Sought is the one among 10 crystals of space group P1 whose minimum direct gap equals 2.6 eV within 0.1 eV. Each candidate is calculated in turn with PBEsol using VASP.

Earlier calculations give the following values of volume per atom for the candidates.

| candidate | volume per atom (Å³) |
|---|---|
| Mg3Zn2GeO6 | 11.9 |
| La2YScBe4O10 | 10.7 |
| Al5Ga3As8 | 22.8 |
| ScInSiGeO7 | 12.2 |
| Mg3ZnSi2Sn2O12 | 11.2 |
| Si6Ge3Sn3N16 | 12.3 |
| ZrHf2SnO8 | 11.6 |
| ZnAg2HgAs2S6 | 20.9 |
| AlGaIn2Te6 | 33.2 |
| ZrTi3O8 | 10.2 |

Earlier results for crystals of space group P1 show that those with a larger volume per atom mostly have a smaller minimum direct gap. This guides the choice of candidates.

For La2YScBe4O10, the first candidate, the result is 4.3 eV. The next candidate, ZnAg2HgAs2S6, has a larger volume per atom (20.9 Å³), as the last result was too high. It gives 1.5 eV. Since the result is too low, the next candidate has a smaller volume per atom. Si6Ge3Sn3N16, with 12.3 Å³, gives 2.6 eV. That is close enough to 2.6 eV, so the search stops after three runs.